Among 8 crystals that contain iodine, which reaches a maximum zone-centre phonon frequency without LO shift of 359.79 cm⁻¹ to within 10.00 cm⁻¹? Calculations with SevenNet at the SevenNet-0 level, one crystal at a time, decide it.

The table lists the bulk modulus of each candidate, taken from earlier calculations.

```json
[
  {"candidate": "RbLi2BiI6", "structure": "Fm-3m", "bulk modulus (GPa)": 21.4},
  {"candidate": "FeAsI", "structure": "Pmn2_1", "bulk modulus (GPa)": 117.4},
  {"candidate": "Ti2INF2", "structure": "Pmmm", "bulk modulus (GPa)": 101.6},
  {"candidate": "Bi4AsIO4", "structure": "C2/m", "bulk modulus (GPa)": 40.8},
  {"candidate": "Bi4PIO4", "structure": "C2/m", "bulk modulus (GPa)": 51.5},
  {"candidate": "Cs2LiLaI6", "structure": "Fm-3m", "bulk modulus (GPa)": 12.9},
  {"candidate": "RbNa2BiI6", "structure": "Fm-3m", "bulk modulus (GPa)": 20.9},
  {"candidate": "CsRb3I2Br2", "structure": "I4/mmm", "bulk modulus (GPa)": 11.5}
]
```

Following earlier results for crystals that contain iodine, in which a higher bulk modulus mostly came with a higher maximum zone-centre phonon frequency without LO shift, the choice is made accordingly.

1. First up is Ti2INF2: 528.53 cm⁻¹.
2. Since the value is too high, we pick Bi4PIO4 with its lower bulk modulus (51.5 GPa) and obtain 416.70 cm⁻¹.
3. By a straight line through the last two results, the target lies at a bulk modulus of about 26.0 GPa. The closest remaining crystal, RbLi2BiI6 (21.4 GPa), gives 209.62 cm⁻¹.
4. The last two results, joined by a straight line, suggest a bulk modulus of roughly 43.2 GPa. The remaining candidate nearest to it, Bi4AsIO4 at 40.8 GPa, yields 383.96 cm⁻¹.

No untried candidate has a bulk modulus between 21.4 GPa and 40.8 GPa, the range indicated by the results and the search rule. The search therefore ends after four runs without a match, with Bi4AsIO4 closest at 383.96 cm⁻¹.